Searching crystals of three elements for a target band gap

The goal is a crystal with a band gap of 7.1 eV, within 0.1 eV. The candidates are 10 crystals of three elements. We compute them one after another with PBE in FLEUR. We used structures relaxed previously with PBEsol.

For guidance, the known mean atomic mass of each candidate appears below.

```
candidate  structure  mean atomic mass (u)
NaMgF3          Pnma                  20.9
CaSb2O6        P-31m                  42.2
Pb4SeS3         R-3m                 125.5
ZnSiN2           R3m                  30.4
CdSnAs2         R-3m                  95.2
ZrWSi           Ima2                 101.0
TaNbC2          R-3m                  74.5
AlMoC2         P-6m2                  36.7
CaGeS2          R-3m                  44.2
HfCrSb2        P-3m1                 118.5
```

Earlier results for crystals of three elements show that a higher mean atomic mass mostly goes with a smaller band gap. This trend guides the choice of candidates. CaGeS2 is calculated first. The result is 1.6 eV. Since the value is below the target, we try NaMgF3, with a lower mean atomic mass of 20.9 u. This gives 7.0 eV. This crystal is therefore the one sought, and the search ends.